### Finding the share of Br replaced by I that gives LiBr (rock salt) a target lattice parameter a

For LiBr (rock salt), find the share of Br replaced by I that gives a lattice parameter a of 5.32 Å, to within 0.02 Å. You compute each setting with LDA in Quantum ESPRESSO. For this task, you pick your runs from 0, 25, 50, 75 and 100 % and from nothing else.

You start at 25 % and obtain 5.46 Å. Too high, and with only one point you cannot tell the direction. The next run, at 0 %, gives 5.31 Å. That meets the target within the tolerance. The search ends here, after two runs.